Determination of the thickness of a film with (11-20) faces at which Al4Sb3As (R3m) attains a specified ionisation energy

A value of the thickness of a film with (11-20) faces is sought for which Al4Sb3As (R3m) has an ionisation energy of 5.264 eV, within 0.020 eV. The ionisation energy is calculated with PBE+D3(BJ) using VASP 6.6.1. All crystal structures had first been relaxed with r2SCAN before the values were calculated. The available settings are restricted to 4.3, 6.4, 8.5 and 10.7 Å.

At 8.5 Å, a value of 4.965 eV is obtained. As the result is too low and a single run does not indicate the direction, a second calculation is performed at 6.4 Å, yielding 5.031 eV. The direction is correct, but a larger step is needed. At 4.3 Å, a value of 5.277 eV is found. With this result inside the tolerance, the search is complete after three runs.

The following table lists every run mentioned in the preceding text, in the sequence in which the runs were made.

| thickness (Å) | ionisation energy (eV) |
|---|---|
| 8.5 | 4.965 |
| 6.4 | 5.031 |
| 4.3 | 5.277 |